Which of 12 crystals that contain gallium has a minimum direct gap of 0.6 eV, within 0.1 eV? The minimum direct gap is calculated for one candidate at a time with PBE in Quantum ESPRESSO.

The mean atomic mass of each candidate is already known and listed below.

| candidate | mean atomic mass (u) |
|---|---|
| NaGaSi2O6 (C2/c) | 24.49 |
| ScGa2BiO6 (R3) | 48.94 |
| Sc2AlGaB2N6 (Cm) | 24.36 |
| YGaO3 (R-3c) | 41.33 |
| AlGaCu2O4 (C2/m) | 35.97 |
| GaInS3 (C2/m) | 56.14 |
| Y3Ga2N5 (R-3m) | 47.62 |
| YGaN2 (P-4m2) | 46.66 |
| GaN (rock salt) | 41.87 |
| Sc3GaN4 (P-6m2) | 32.58 |
| GaAlN2 (P4/mmm) | 31.18 |
| LiGaIr4O8 (F-43m) | 69.54 |

The choice of candidate follows a pattern seen earlier for crystals that contain gallium. Where the mean atomic mass is higher, the minimum direct gap is mostly smaller. The calculation for GaAlN2, the first candidate, gives 2.0 eV. Since the value exceeds the target, Y3Ga2N5 follows, with a higher mean atomic mass of 47.62 u. It yields 0.9 eV. Based on a straight line through the last two values, the target lies at a mean atomic mass of approximately 52.10 u. The closest candidate not yet calculated is ScGa2BiO6, at 48.94 u, and its result is 3.2 eV. The result for ScGa2BiO6 moved away from the target, against the rule of thumb. So the mean atomic mass is not all that counts, and the search continues. To lower the result, we choose LiGaIr4O8, whose mean atomic mass of 69.54 u is higher. The calculation gives 0.3 eV. The result is below the target. We turn to GaInS3, whose mean atomic mass is lower at 56.14 u, and obtain 0.7 eV. That settles the search: this crystal is the one wanted.